To determine which of 12 point defects in crystals that contain sulfur has a change in volume per atom of 2.052 % (tolerance 0.200 %), successive r2SCAN calculations were performed in the unnamed plane-wave code, one candidate at a time. For reference, the previously calculated distance to the site's neighbours of each candidate is given in the table.

<table>
<tr><th>candidate</th><th>crystal structure</th><th>defect</th><th>mean distance to neighbours (Å)</th></tr>
<tr><td>Al2CS</td><td>R3m</td><td>N-doped, cell of 64 atoms</td><td>1.99</td></tr>
<tr><td>MgIn2S4</td><td>spinel</td><td>Ag-doped, cell of 28 atoms</td><td>2.50</td></tr>
<tr><td>Mg4ZnHgSe2S4</td><td>Cm</td><td>N-doped, cell of 24 atoms</td><td>2.01</td></tr>
<tr><td>YS2</td><td>C2/m</td><td>La-doped, cell of 24 atoms</td><td>2.91</td></tr>
<tr><td>Cu2ZnSnS4</td><td>I-4</td><td>12.5% Si</td><td>2.17</td></tr>
<tr><td>Zr2CS</td><td>P6_3/mmc</td><td>P-doped, cell of 32 atoms</td><td>2.67</td></tr>
<tr><td>Cd4Te3S</td><td>Pmm2</td><td>Bi-doped, cell of 32 atoms</td><td>2.83</td></tr>
<tr><td>CuIrGeS4</td><td>Imma</td><td>Si-doped, cell of 28 atoms</td><td>2.34</td></tr>
<tr><td>Cu3AsS4</td><td>Pmn2_1</td><td>N-doped, cell of 32 atoms</td><td>1.93</td></tr>
<tr><td>MgBe4Se4S</td><td>Imm2</td><td>P-doped, cell of 50 atoms</td><td>2.34</td></tr>
<tr><td>Ga2HgS4</td><td>I-4</td><td>Al-doped, cell of 35 atoms</td><td>2.30</td></tr>
<tr><td>Li3NbS4</td><td>P-43m</td><td>4.17% Ga</td><td>2.54</td></tr>
</table>

Earlier data for point defects in crystals that contain sulfur suggest that the distance to the site's neighbours and the change in volume per atom vary together: where the distance to the site's neighbours is larger, the change in volume per atom is mostly larger as well. The choice of candidates followed this pattern.

1. We began with P-doped MgBe4Se4S, for which the change in volume per atom was calculated to be 0.285 %.
2. With the result below the target, the search moved to P-doped Zr2CS, whose distance to the site's neighbours is larger at 2.67 Å, and obtained 0.200 %.
3. Against expectation, P-doped Zr2CS took the value further from the target. The distance to the site's neighbours therefore does not determine the outcome on its own, and the search proceeded. To raise the value, a candidate with a larger distance to the site's neighbours was selected. La-doped YS2, with 2.91 Å, gave 1.989 %.

As the value lies within the tolerance, this is the crystal sought, found after three runs.